Search among crystals with the cubic perovskite structure for a target elastic constant C11

The aim is to find, among 14 crystals with the cubic perovskite structure, one with an elastic constant C11 of 347 GPa, within 10 GPa. Candidates are calculated one by one with PBE in VASP.

Candidates and their formation energy, from prior calculations:

```
candidate	formation energy (eV/atom)
ScAlO3	-2.8597
YAlO3	-3.2048
RuPbO3	-0.9315
KHgCl3	-1.1082
RbPbI3	-1.0639
TaZnO3	-1.9201
TlPbI3	-0.6445
RbHgBr3	-1.0270
KCdF3	-2.4221
HfSnO3	-2.4487
TaHgO3	-1.8434
CaSiO3	-2.7957
LaAlO3	-3.3111
TlHgCl3	-0.7266
```

The choice follows a trend seen in earlier results for crystals with the cubic perovskite structure: where the formation energy is higher, the elastic constant C11 is mostly lower.

Run 1 is TlPbI3. Its elastic constant C11 is 37 GPa. Too low. The next choice is HfSnO3, whose formation energy is lower at -2.4487 eV/atom. It yields 326 GPa. Since the value is below the target, a candidate with a lower formation energy follows: CaSiO3, at -2.7957 eV/atom. Result: 341 GPa. This is the crystal sought, and the search ends.